Which thickness of a film with (110) faces gives MgTe (zinc blende) an ionisation energy of 5.881 eV, within 0.006 eV? We find out by calculation with LDA in VASP. Before these calculations, all structures had been relaxed with PBE. Only the settings 6.9, 11.5, 16.1 and 20.7 Å are open to us.

The starting point is 16.1 Å. There the value is 5.998 eV. We are above the target. To learn the direction, a second run is needed. At 11.5 Å it gives 5.983 eV. The direction was correct. The step was too short. At 6.9 Å, further along, the value is 5.877 eV. This falls within the tolerance. No further runs are needed.